The aim was to find the strain along [100] under uniaxial stress at which the transverse strain of Ag5Au3 (Pm) reached -0.730 %, within 0.080 %. Calculations with EAM in LAMMPS were used. Runs were possible only at -2, -1, +1 and +2 %.

The search started at -1 %, which gave 0.384 %. The value so far was too high. Since a crystal that is stretched in one direction usually shrinks across it, the next run used +2 %, which gave -0.707 %. This was close enough to -0.730 % to end the search. In total it took two runs.